# Determination of the pressure that sets the lattice parameter c of Ag3Au3Sb2 (R3m)

The aim is to find the pressure at which Ag3Au3Sb2 (R3m) has a lattice parameter c of 23.749 Å, within 0.050 Å. The lattice parameter c is calculated with PET-OMat-S in UPET. For this search, runs are limited to 0, 4, 8 and 16 GPa.

At 8 GPa, the first calculation yields 23.116 Å. So far the result is too low. It is known that pressure usually shortens the lattice parameters. The next setting is therefore 0 GPa, and it yields 23.723 Å. The value is within the tolerance. The search ends.